Among 14 crystals that contain nickel, the workflow seeks one with a Fermi velocity within 0.200 ×10⁵ m/s of 2.635 ×10⁵ m/s, calculating the Fermi velocity with LDA in VASP for one candidate at a time.

From earlier calculations, the candidates have the following values of volume per atom:

```
candidate  structure  volume per atom (Å³)
MnFeNi          P3m1                  9.91
Co2NiCu           Cm                 10.25
Ni3Sn          Fm-3m                 12.15
ScNi2Sb      Heusler                 14.28
CoNiSn2       P4/mmm                 14.76
CoNi2Ru         C2/m                 10.79
NiPtMo2         Pmmm                 13.66
CoNiCuPt        Pmmm                 11.59
NiAg            R-3m                 13.10
NiCuAgSn       F-43m                 14.37
NbNiWMo        F-43m                 14.60
NiRu          P4/mmm                 11.67
NiIrSi2         P4mm                 12.41
ZrNi2Sb      Heusler                 14.81
```

Among crystals that contain nickel, earlier results show that a larger volume per atom mostly goes with a higher Fermi velocity. This guides the choice of candidates.

Starting with ZrNi2Sb, the result is 6.177 ×10⁵ m/s. Next, with a smaller volume per atom: CoNiCuPt (11.59 Å³), giving 2.513 ×10⁵ m/s. With this crystal the target 2.635 ×10⁵ m/s is met, and the search ends after two runs.